We want the biaxial strain in the (001) plane at which B7PN6 (I-4m2) has a volume per atom of 6.616 Å³, within 0.010 Å³. To find it, runs are made with PBEsol in Quantum ESPRESSO. A run may be requested at 0, +0.75, +1.5 and +2.25 %, but not at any other setting.

The search starts at +2.25 %. The result there is 6.766 Å³. The current value is too high. It is known that stretching a crystal usually gives it more volume, so the appropriate next step is +0.75 %, for which the value is 6.619 Å³. The result falls within the tolerance, so no further runs are needed. In all, two runs were made.